To find the strain along [0001] under uniaxial stress that brings the volume per atom of LaNiSnH2 (P6_3/mmc) to 15.07 Å³ (within 0.03 Å³), a series of PBE calculations was run in the unnamed code. Only the following settings can be checked: -3, -1.5, 0, +1.5 and +3 %.

Run 1 was made at −3 % and gave 14.67 Å³. At this stage the value is too low. Given that stretching a crystal usually gives it more volume, 0 % is the setting to try. It returns 14.93 Å³. A straight line through the last two runs reaches the target at about +1.6 %. The nearest available setting is +1.5 %, which gives 15.06 Å³. That is within tolerance of the target, so the search stops here.